Which of 15 crystals of space group Cc reaches a minimum direct gap of 2.82 eV, within 0.10 eV? We compute candidates one by one using PBE in GPAW. We take structures that were relaxed beforehand with PBEsol, not with the method of these calculations.

We already have the mean atomic mass of each candidate, listed here:

```
candidate  mean atomic mass (u)
GaBTeO2                    48.0
ScAgSeS                    66.0
Al2AsP                     40.0
Al2S3                      30.0
AlGa2N3                    34.7
Ge2SnN4                    45.7
InAgSeS                    83.4
Ga2S3                      47.1
Ga3AsP2                    57.7
Ga3P2N                     47.5
Al3AsP2                    36.3
ScBiO3                     60.4
Al2GaP3                    36.1
In2S3                      65.2
In3AsP2                    80.2
```

Within crystals of space group Cc, earlier results show that a higher mean atomic mass mostly means a smaller minimum direct gap. The search relies on this rule for these crystals only.

Starting candidate Ga2S3. Result: 1.82 eV.

Too low. We pick AlGa2N3 with a lower mean atomic mass of 34.7 u and obtain 2.60 eV.

A straight line through the last two results puts the target at a mean atomic mass of about 31.2 u. Of the candidates left, Al2S3 comes nearest (30.0 u) and gives 2.90 eV.

That settles it. This crystal is the one sought, found after three runs.